# Finding the biaxial strain in the (100) plane that gives Ta2O5 (Pmmn) a chosen density

Calculations with r2SCAN+rVV10, run in the unnamed plane-wave code, can tell us at which biaxial strain in the (100) plane the density of Ta2O5 (Pmmn) comes to 7.49 g/cm³, within a tolerance of 0.02 g/cm³. The calculations can only be carried out at a fixed set of settings, namely -1.6, -0.8, 0, +0.8 and +1.6 %.

At 0 %, the starting point, the result is 7.63 g/cm³.

The value so far is too high. Since stretching a crystal usually lowers its density, the next setting to try is +0.8 %, on the side this points to. It gives 7.56 g/cm³.

Following a straight line through the latest two runs leads to roughly +1.60 %. At +1.6 %, the closest setting, the value is 7.48 g/cm³.

This is close enough to the target of 7.49 g/cm³, so the search stops after three runs.